## The maximum atomic spin moment of MnFeCo3Ni3 (P4mm) as a function of biaxial strain in the (001) plane

Using PBEsol in VASP, we search for the biaxial strain in the (001) plane that gives MnFeCo3Ni3 (P4mm) a maximum atomic spin moment of 2.661 μB, within 0.004 μB. Calculations were possible only at 0, +1.2, +2.4 and +3.6 %.

At 0 %, the first calculation gives 2.644 μB. With the first run at an extreme setting and its value too low, every remaining setting lies on one side of it. Of these, we take +1.2 % next, and it gives 2.651 μB. The straight line through the last two points meets the target at roughly +2.9 %. At +2.4 %, the closest available setting, the result is 2.662 μB. With this result inside the tolerance, we can stop the search.